The aim is a mean nearest-neighbour distance of 2.3874 Å for Si6GeSn (Amm2), within 0.0009 Å, and the strain along [010] under uniaxial stress needed for it is determined by calculation (PET-MAD-S 1.6, UPET). Runs are possible at -1.6, -0.8, 0, +0.8 and +1.6 % and at no other settings.

A first run was made at 0 %, giving 2.3956 Å. The value obtained so far is too high. Since stretching a crystal usually moves its atoms apart, the next run is made with -0.8 %, which gives 2.3910 Å. According to a straight line through the last two points, the target lies at about -1.43 %. A run at the nearest setting, -1.6 %, yielded 2.3868 Å. The result lies within the tolerance of the target, and no further runs are made. In total, three runs were required.